# Search among films that contain selenium for a specified electron affinity

The aim is to identify which of 10 films that contain selenium has an electron affinity of 3.85 eV, within 0.04 eV. The electron affinity is calculated for one candidate at a time with r2SCAN in GPAW.

The table below lists the band gap of the candidates, as determined in earlier calculations.

```
candidate       crystal structure    film  band gap (eV)
ZnCdSeS(010)               Pmc2_1   7.0 Å           2.21
MgPbSeS(11-20)              P-6m2   9.9 Å           1.38
Pb5Se2S3(010)                Immm   9.2 Å           1.14
Ge2TeSe(010)                   Cm  12.1 Å           0.85
MgCdSeS(11-20)               P3m1   6.3 Å           2.88
Pb2SeS(100)                P4/nmm   6.4 Å           0.84
Ge6TeSe5(010)                  Cm   5.9 Å           1.12
Mg3Se2S(11-20)               P3m1   8.3 Å           3.53
CdPbSeS(11-20)                R3m   8.1 Å           1.86
MgHgSe2(11-20)                R3m   8.6 Å           1.80
```

In earlier results for films that contain selenium, the band gap and the electron affinity mostly move in opposite directions: a larger band gap goes with a smaller electron affinity. This trend is used in selecting the next candidate.

Starting with MgCdSeS(11-20), a value of 3.50 eV was obtained. As the last result is too low, ZnCdSeS(010), with a smaller band gap (2.21 eV), was calculated next and gave 3.76 eV. A linear estimate from the last two points places the target near a band gap of 1.98 eV. The closest remaining candidate is CdPbSeS(11-20), at 1.86 eV, which yielded 3.15 eV. This step, with CdPbSeS(11-20), went the wrong way despite the rule of thumb, and the band gap alone clearly does not settle the matter. The search is continued. Being below the target, the result points to a smaller band gap. For Pb2SeS(100) (band gap 0.84 eV), the calculation gave 3.85 eV. This is within the tolerance of the target, so this crystal is the one sought, and the search was ended after four runs.